The task is to identify which of 10 crystals that contain titanium has an effective hole mass of 0.61 mₑ within 0.05 mₑ. Candidates are calculated one after another with LDA+U, using SIESTA 5.4.2. The crystal structures were relaxed beforehand with PBEsol.

Values of band gap from earlier calculations are given below for all candidates.

| candidate | band gap (eV) |
|---|---|
| ZrTiPb2O6 (P4mm) | 2.2 |
| Mg4TiSnO8 (P2/m) | 3.1 |
| TiSnPb2O6 (Pmm2) | 1.9 |
| BaTi2PbO6 (I4mm) | 2.2 |
| Li4Ti2SiGeO10 (P-4m2) | 3.8 |
| ZrTiPb2O6 (P4/mcc) | 2.1 |
| ZrTiO4 (I4_1md) | 2.6 |
| Mg2TiSnO6 (R3) | 3.2 |
| Sr2ZrTiO6 (Amm2) | 2.9 |
| ZrTiPb2O6 (P4/mbm) | 1.8 |

The choice of the next candidate was guided by earlier results for crystals that contain titanium, according to which the effective hole mass mostly rises with the band gap.

1. Starting with BaTi2PbO6, a value of 0.86 mₑ is obtained.
2. A crystal with a smaller band gap is required because the result lies above the target. TiSnPb2O6, with a band gap of 1.9 eV, is calculated next and gives 0.58 mₑ.

This is within the tolerance of the target, 0.61 mₑ, and this crystal is therefore identified as the one sought. The search ended after two runs.